### Crystals of space group R3m: looking for a chosen band gap

This search covers 10 crystals of space group R3m. The goal is a band gap of 1.3 eV within 0.1 eV, and we calculate candidates one at a time using LAK in VASP. Before these calculations, all structures were relaxed with PBE.

Below is the mean atomic mass for all candidates, known before the search starts.

```
candidate   mean atomic mass (u)
Mn3GaFe3Si                    54
Al5P4N                        27
CdHgSeS                      106
Ga4As3P                       67
Ga7As3P4                      60
Ag3Au3Sn2                    144
In7As3P4                      82
Mg2ZnGeO4                     31
CdHgS2                        94
Al7As3P4                      38
```

Among crystals of space group R3m, a higher mean atomic mass has mostly gone with a smaller band gap in earlier results. We use that to guide the choice.

1. To start, we calculate In7As3P4 and get 0.8 eV.
2. Too low a value calls for a lower mean atomic mass. The candidate Ga7As3P4, with 60 u, is calculated next and gives 1.7 eV.
3. A straight line through the last two results puts the target at a mean atomic mass of about 70 u. Of the candidates left, Ga4As3P comes nearest (67 u), and it gives 1.3 eV.

That meets the target: Ga4As3P gives 1.3 eV, close enough to 1.3 eV. This took three runs.